Searching films that contain oxygen for a target ionisation energy

The goal is an ionisation energy of 5.818 eV, within 0.090 eV, among 11 films that contain oxygen. We calculate candidates one by one with WC in SIESTA. We relax the crystal structures with PBEsol before these calculations. We start from the band gap of each candidate, which earlier calculations provide. These values appear in the table below.

\begin{tabular}{lrrr}
\hline
candidate & crystal structure & film & band gap (eV) \\
\hline
TiO2(001) & Pnma & 13.5 Å & 2.6 \\
LiTaO3(11-20) & R3c & 10.3 Å & 3.4 \\
LiNbO3(001) & C2/c & 9.8 Å & 2.8 \\
HfTiO4(100) & C2/m & 15.0 Å & 1.9 \\
Zr3S2O4(001) & – & 8 Å, S at the surface & 1.4 \\
Y2ScAlO6(11-20) & P-6m2 & 7.0 Å & 3.2 \\
Na2SO4(001) & Fddd & 12.3 Å & 5.0 \\
Y10Se2O13(100) & – & 11 Å, Se at the surface & 1.2 \\
ZrO2(001) & – & 8 Å, O at the surface & 3.8 \\
LaTaN2O(110) & Fmmm & 8.4 Å & 1.1 \\
MgSiO3(100) & C2/m & 15.5 Å & 3.2 \\
\hline
\end{tabular}

Among films that contain oxygen, a larger band gap mostly goes with a higher ionisation energy, according to earlier results. This guides which candidate we try.

We begin with MgSiO3(100) and obtain an ionisation energy of 6.550 eV. Since the value is too high, we try HfTiO4(100), which has a smaller band gap (1.9 eV). It gives 5.782 eV. So this crystal is the one we look for, found after two runs.